Target volume per atom of PtS2 (CdI2 type) by varying the biaxial strain in the (10-10) plane

We searched for the biaxial strain in the (10-10) plane that brings the volume per atom of PtS2 (CdI2 type) to 18.94 Å³ within 0.04 Å³, using rVV10 in Quantum ESPRESSO. The calculations are limited to 0, +1, +2 and +3 %.

First result: 19.52 Å³, at +2 %. The value so far is too high. Since stretching a crystal usually gives it more volume, the next setting is +1 %, which gives 19.24 Å³. A straight line through the last two runs reaches the target near -0.1 %. The nearest available setting, 0 %, gives 18.96 Å³. That matches 18.94 Å³ within tolerance, so the search stops here, after three runs.